The question taken up next concerns Li2NbBiO6 (P4/m): which pressure gives it a band gap of 0.50 eV, to within 0.03 eV? It is settled by calculations with r2SCAN+SOC in the unnamed code. Calculations are available at 0, 4, 8 and 16 GPa and at no other settings.

The search opens with a run at 16 GPa, which gives 0.91 eV.

Too high a value from the first run, made at the end of the available range, leaves only one direction open. The next run therefore uses 4 GPa and gives 0.52 eV.

Here the result agrees with the target of 0.50 eV to within the tolerance, and the search closes after two runs.